A target minimum direct gap for Na4Br3Cl (Pm-3m): search over the biaxial strain in the (001) plane

The task is set for Na4Br3Cl (Pm-3m). At which biaxial strain in the (001) plane does its minimum direct gap come to 4.40 eV, within 0.01 eV? Calculations with optB88-vdW in SIESTA 5.4.2 are used to answer this. No settings other than -1, 0, +1 and +2 % can be used for the runs.

The search is started at 0 %. The result is 4.51 eV. Too high a value is obtained. One run does not show the direction. A second run is therefore made at -1 %, with 4.56 eV. A straight line through the last two runs reaches the target at about +2.2 %. The nearest available setting is +2 %. It gives 4.40 eV. The tolerance is met, so no further runs are needed.

For reference, the runs are tabulated below in the sequence in which they were performed.

```
strain (%)	minimum direct gap (eV)
0	4.51
-1	4.56
2	4.40
```